The search covers 9 films with (111) faces. The goal is a surface energy within 0.06 J/m² of 0.88 J/m², computed with r2SCAN in VASP for one candidate after another.

Each candidate's mean nearest-neighbour distance is already available from earlier calculations, as shown here.

| candidate | crystal structure | film | mean nearest-neighbour distance (Å) |
|---|---|---|---|
| Cr(111) | bcc | 8.9 Å | 2.290 |
| LuGa3(111) | Cu3Au type | 4.8 Å | 2.671 |
| K2Te(111) | antifluorite | 4.8 Å | 3.533 |
| Cu3Pt(111) | Cu3Au type | 4.2 Å | 2.542 |
| TiAl3(111) | Cu3Au type | 4.6 Å | 2.721 |
| Au(111) | fcc | 11.8 Å | 2.904 |
| K2PtBr6(111) | Fm-3m | 12.2 Å | 2.713 |
| Cu3Ag(111) | Cu3Au type | 4.3 Å | 2.532 |
| Rb2SnBr6(111) | Fm-3m | 12.3 Å | 2.856 |

Earlier calculations on films with (111) faces show mean nearest-neighbour distances and surface energies mostly moving in opposite directions: a larger mean nearest-neighbour distance tends to come with a lower surface energy. The search relies on this.

The first calculation, for Cu3Pt(111), gives a surface energy of 1.65 J/m².

The last result is above the target, so TiAl3(111) follows, whose mean nearest-neighbour distance of 2.721 Å is larger. It yields 1.38 J/m².

A straight line through the two latest results reaches the target at a mean nearest-neighbour distance near 3.052 Å. Au(111) has the closest mean nearest-neighbour distance of the remaining crystals, 2.904 Å, and yields 0.89 J/m².

That matches the target of 0.88 J/m², and the search among the crystals stops here.